Using MACE-MPA-0+D3(BJ) in MACE, we go through 11 crystals of four elements one by one, looking for a formation energy of -2.4047 eV/atom within 0.1000 eV/atom. Earlier calculations give the mean nearest-neighbour distance of each candidate, listed below.

| candidate | mean nearest-neighbour distance (Å) |
|---|---|
| Al6SbAs2P3 (Cm) | 2.392 |
| Cs2TaNbO6 (P4/mmm) | 2.238 |
| CaMg2Hg3O6 (C2/m) | 2.049 |
| Sc2GaInS6 (P-3m1) | 2.514 |
| Zn3Cd3Se5S (P3m1) | 2.489 |
| ZrHf2SiO8 (I-4m2) | 1.851 |
| AlCd2AuTe4 (I-42m) | 2.697 |
| La2YCu3O6 (C2/m) | 1.955 |
| BaTi2PbO6 (Fm-3m) | 2.154 |
| MgGaInO4 (Imma) | 2.026 |
| Na2ZnSnO4 (P1) | 2.147 |

In earlier results for crystals of four elements, the ones whose mean nearest-neighbour distance is larger mostly have a formation energy that is higher, so the mean nearest-neighbour distance is a useful guide here. Our first calculation is for AlCd2AuTe4 and gives -0.2711 eV/atom. The result is too high, so the next mean nearest-neighbour distance should be smaller. Na2ZnSnO4 has 2.147 Å. It gives -1.8473 eV/atom. The linear estimate from the last two results is a mean nearest-neighbour distance of about 1.953 Å. We take La2YCu3O6, at 1.955 Å the nearest one left, and get -2.4605 eV/atom. This is the crystal we were looking for, so the search stops here.